**The biaxial strain in the (010) plane needed for a set in-plane stress of Hf2TiN3 (Immm)**

Which biaxial strain in the (010) plane brings the in-plane stress of Hf2TiN3 (Immm) to -23.4 GPa within 2.0 GPa? PBEsol runs in VASP decide it. Runs are possible only at -3, -1.5, +1.5 and +3 %.

Beginning at +3 %: 16.2 GPa.
More stretching needs more tensile stress. With the value too high, this points to -1.5 %, which gives -11.0 GPa.
A straight line through the last two results points to about -3.6 %. -3 % is the nearest setting and gives -24.5 GPa.
This lies within tolerance. No further runs are needed.